Which of 11 crystals that contain scandium has a band gap of 2.4 eV, within 0.1 eV? The band gap is calculated with LDA in SIESTA 5.4.2, one candidate at a time.

For each candidate, the mean nearest-neighbour distance is known from earlier calculations:

| candidate | mean nearest-neighbour distance (Å) |
|---|---|
| ScTiN2 (R-3m) | 2.1276 |
| Sc2GaInO6 (P-6m2) | 2.0169 |
| ScAl2GaN4 (Cm) | 1.9090 |
| ScGaN2 (P-4m2) | 1.9938 |
| Sc2TaNbO8 (Cm) | 1.9213 |
| ScNiAs (half-Heusler) | 2.4727 |
| ScInN2 (P3m1) | 2.0952 |
| ScGe2BiTe5 (R3m) | 2.8796 |
| YSc3N (Pm-3m) | 2.4523 |
| ScTaO4 (Cmmm) | 1.9796 |
| ScTaPb2O6 (P4/mmm) | 2.1216 |

For crystals that contain scandium, earlier results link a larger mean nearest-neighbour distance to lower values of band gap in most cases, which guides the choice of candidate.

For ScNiAs, the first candidate, the band gap is 0.5 eV. Too low. Moving to a smaller mean nearest-neighbour distance, the next candidate is Sc2GaInO6 (2.0169 Å), which yields 2.4 eV. This is the crystal that was looked for, and the search ends.